# The in-plane stress of Li2TaNbO6 (R-3) as a function of biaxial strain in the (10-10) plane: locating a target value

The aim here is to find the biaxial strain in the (10-10) plane at which the in-plane stress of Li2TaNbO6 (R-3) comes to 5.752 GPa, within 0.600 GPa. Each step is a PBE calculation run in VASP. Since calculations could be done at -2, -1, +1 and +2 % only, the question must be answered among these values.

The search opens with a run at +1 %, which gives 3.087 GPa. With the value too low, the relevant fact is that more stretching needs more tensile stress. Accordingly the next run uses +2 %, giving 6.036 GPa. This is within the tolerance, so the search ends here. If we interpolate between the runs, we find that precisely 5.752 GPa corresponds to about +1.90 %.